## Finding the strain along [0001] under uniaxial stress at which Fe7Ni (P-6m2) reaches a target maximum atomic spin moment

At which strain along [0001] under uniaxial stress does the maximum atomic spin moment of Fe7Ni (P-6m2) reach 0.88 μB, within 0.02 μB? We answer this with PBEsol calculations in VASP. The choice is limited to -3, -2, -1 and 0 %. A run at a setting in between is not possible.

At 0 %, the first run gives 1.01 μB. We started at an extreme setting. The value there is too high. This leaves settings on one side only. Next comes -1 %, with a result of 0.87 μB. That is within the tolerance, so the search stops here.